For ZnS (zinc blende), the share of Zn replaced by Mg is sought at which the mean nearest-neighbour distance equals 2.3832 Å within 0.0040 Å. The search uses PBE as implemented in VASP. It should be borne in mind that the workflow permits runs at 0, 25, 50, 75 and 100 % alone.

The search begins at 75 %, where the value is 2.4108 Å. That is too high, but which way to go is not yet known from one run. A trial at 50 % gives 2.3939 Å. On a linear estimate from the two most recent runs, the target lies near 34 %. A run at 25 %, the nearest available setting, gives 2.3764 Å. The target of 2.3832 Å falls between the results for 25 % and 50 %, two neighbouring settings, and outside the tolerance of both. The search therefore closes with no setting found. The nearest result is 2.3764 Å, from 25 %, and a straight-line estimate places the target at about 35 %.